Matching a set longitudinal speed of sound among crystals that contain oxygen

The task is to find, among 12 crystals that contain oxygen, one whose longitudinal speed of sound is 7.1 km/s within 0.1 km/s. Calculations use PW91 in SIESTA, one crystal at a time.

Candidates and their volume per atom, known from earlier calculations:

```json
[
  {"candidate": "CdO (rock salt)", "volume per atom (Å³)": 13.576},
  {"candidate": "LiNbO3 (R-3)", "volume per atom (Å³)": 11.463},
  {"candidate": "Li4H3IO3 (P2_1/m)", "volume per atom (Å³)": 13.908},
  {"candidate": "TaInO2 (P-6m2)", "volume per atom (Å³)": 14.390},
  {"candidate": "Sr2NbSnO6 (P4/mmm)", "volume per atom (Å³)": 14.159},
  {"candidate": "Ba2SnPbO6 (P4/mmm)", "volume per atom (Å³)": 15.876},
  {"candidate": "BaCaTi2O6 (P4mm)", "volume per atom (Å³)": 12.621},
  {"candidate": "ScAlO3 (R3c)", "volume per atom (Å³)": 10.049},
  {"candidate": "SrTi2PbO6 (Fm-3m)", "volume per atom (Å³)": 12.321},
  {"candidate": "Ag2ReTcO8 (I-4)", "volume per atom (Å³)": 14.124},
  {"candidate": "LiNbO3 (R3c)", "volume per atom (Å³)": 10.942},
  {"candidate": "AlInO3 (R-3c)", "volume per atom (Å³)": 10.337}
]
```

Guide for crystals that contain oxygen, from earlier results: a larger volume per atom mostly comes with a lower longitudinal speed of sound.

1. LiNbO3 (R-3) is run first and yields 5.6 km/s.
2. Too low, so next is AlInO3, with its smaller volume per atom (10.337 Å³). It comes out at 7.1 km/s.

This crystal is the one looked for, found after two runs.